You want to know which of 13 crystals of four elements comes to an effective electron mass of 2.189 mₑ, give or take 0.070 mₑ. I work through them one at a time with WC in Quantum ESPRESSO 7.5. Earlier calculations give the band gap for each candidate, listed below.

| candidate | band gap (eV) |
|---|---|
| K2TaNbO6 (Fm-3m) | 1.799 |
| K2GePbO4 (C2) | 2.798 |
| SrMg2AsP (P3m1) | 1.276 |
| LaScAl2O6 (R32) | 3.800 |
| CsTlSnCl6 (F-43m) | 2.417 |
| Y2VAsO8 (I-4m2) | 3.449 |
| Cs2TaNbO6 (Fm-3m) | 1.535 |
| MgPbSeS (P3m1) | 0.977 |
| InTlAg2I4 (I422) | 0.708 |
| GaInCu2O4 (P-3m1) | 0.455 |
| ZnIn4CdO8 (F-43m) | 1.053 |
| K2BaGeO4 (I-4) | 2.869 |
| ScGaCu2O4 (P-3m1) | 1.007 |

Earlier results for crystals of four elements show that those with a larger band gap mostly have a larger effective electron mass, and I use that to guide the choice. For InTlAg2I4, the first candidate, the effective electron mass comes out at 0.377 mₑ. The value is too low. Next is Y2VAsO8, with a larger band gap of 3.449 eV, and it gives 2.147 mₑ. This lies within the tolerance, so the search ends with this crystal after two runs.